A target transverse speed of sound among crystals that contain nickel

The candidates are 11 crystals that contain nickel. The goal is a transverse speed of sound of 3.998 km/s, within 0.060 km/s. Each candidate is calculated separately with PET-OMAD-S in UPET 0.3.1. Earlier calculations provide the starting data. The table lists the volume per atom for each candidate.

| candidate | structure | volume per atom (Å³) |
|---|---|---|
| Ni3Pb | Cu3Au type | 13.23 |
| NiW2B2 | Immm | 10.18 |
| Al3NiIrRu | P4mm | 12.77 |
| ScInNi2 | Heusler | 14.78 |
| Ni2HN | P-4m2 | 7.98 |
| Zr3HfNi4Sn4 | P-43m | 18.56 |
| ScNi | CsCl type | 15.20 |
| Ni3Pb2O2 | R-3m | 15.54 |
| NiSe2 | Pa-3 | 16.51 |
| Al2NiCu | P4/mmm | 12.26 |
| Co3NiSi4 | R3 | 10.65 |

For crystals that contain nickel, earlier results show a trend. Where the volume per atom is larger, the transverse speed of sound is mostly lower. The choice of candidates follows this trend. Al3NiIrRu is calculated first. It gives 3.377 km/s. The value falls short of the target. A crystal with a smaller volume per atom is chosen next: Co3NiSi4, at 10.65 Å³. It gives 4.019 km/s. The sought crystal has been found. No further candidates are checked.